### Finding the biaxial strain in the (001) plane that gives CsTlCl3 (Fm-3m) a chosen effective hole mass

The aim here is to find the biaxial strain in the (001) plane at which the effective hole mass of CsTlCl3 (Fm-3m) comes to 0.526 mₑ, within 0.004 mₑ. Each step is an r2SCAN calculation run in VASP 6.6.1. Calculations are available only at -3, -2, -1 and 0 %, so the answer has to be one of these settings.

At −2 %, the starting point, the result is 0.555 mₑ.

The result lies above the target, and the direction is not yet known, so we add a run at −3 %. It gives 0.527 mₑ.

We have thus reached 0.526 mₑ within the tolerance, and the search finishes here.